**Screening crystals that contain oxygen by band gap**

Target: a band gap of 7.00 eV, within 0.20 eV. Candidates: 14 crystals that contain oxygen. Method: HSE06@PBE in GPAW 26.7.0, one calculation per candidate. The structures used here had been relaxed beforehand with a different method, PBEsol.

Each candidate's mean atomic mass is already available. Here they are.

```
candidate             mean atomic mass (u)
HfSnPb2O6 (P4mm)                      80.8
YNbO4 (P2/c)                          41.0
Cd4SiSnO8 (C2/m)                      51.7
Mg4SiSnO8 (P3m1)                      26.6
Ca3CdO4 (Cmmm)                        37.1
HfCdB2O6 (R-3)                        40.9
MgAlGa3CdO8 (R3m)                     35.8
LaTaSiGeO8 (I-4m2)                    45.7
K2TaNbO6 (Pm)                         44.8
TaAlO4 (Pbcn)                         45.3
CaZn2O3 (P3m1)                        36.5
Li2H4BrClO2 (P2_1/m)                  16.5
ZnP2O6 (Cc)                           24.8
MgBe2B2O6 (Pnnm)                      14.5
```

For crystals that contain oxygen, earlier data suggest the mean atomic mass and the band gap mostly move in opposite directions: a higher mean atomic mass usually means a smaller band gap. This steers the search.

First up is Cd4SiSnO8, which gives 1.81 eV. Below target. Next is MgBe2B2O6, chosen for its lower mean atomic mass (14.5 u), and it gives 8.14 eV. Joining the last two results with a straight line suggests a mean atomic mass near 21.2 u. Among those left, ZnP2O6 is nearest with 24.8 u. It comes out at 6.88 eV. This is the crystal we were looking for, found after three runs.